We look for a crystal with an effective hole mass of 0.38 mₑ, give or take 0.04 mₑ, among 9 crystals of space group P3m1. Each candidate is calculated in turn with r2SCAN in GPAW.

From earlier calculations, the band gap of each candidate is already known. The values are listed below.

| candidate | band gap (eV) |
|---|---|
| LaYIn2O6 | 1.988 |
| MgZrN2 | 2.639 |
| Zn5SnTe6 | 0.508 |
| Cu2BrCl | 0.894 |
| CaBeSeS | 2.191 |
| B3AsP2 | 1.259 |
| Zn3BeS4 | 3.213 |
| Al2GaSb2As | 0.660 |
| Ge2PbTe2Se | 0.819 |

Among crystals of space group P3m1, a larger band gap mostly goes with a larger effective hole mass, according to earlier results. This guided which candidate to try next.

First we calculate MgZrN2 and obtain 0.58 mₑ. The result is above the target. We therefore pick LaYIn2O6, whose band gap is smaller at 1.988 eV, and obtain 5.46 mₑ. LaYIn2O6 did not behave as the rule of thumb predicts, so the band gap is not all that counts. The search continues from here. To bring the value down, we take Zn5SnTe6, which has a smaller band gap (0.508 eV). This gives 0.36 mₑ. That matches the target of 0.38 mₑ, and the search stops after three runs.